The question is at which pressure the lattice parameter c of AgRu (Cmmm) reaches 4.801 Å, within 0.006 Å. We answer it with MACE-MPA-0 calculations in MACE. The set of possible runs is limited to 0, 3, 6 and 9 GPa.

At 0 GPa, the first calculation comes out at 4.924 Å. The current value is too high. It is known that pressure usually shortens the lattice parameters. Following that, the next setting is 3 GPa, with a result of 4.879 Å. A straight line through the last two results hits the target at roughly 8.2 GPa. The nearest setting to that is 9 GPa, which gives 4.804 Å. That meets the target of 4.801 Å within the tolerance. The search took three runs in total.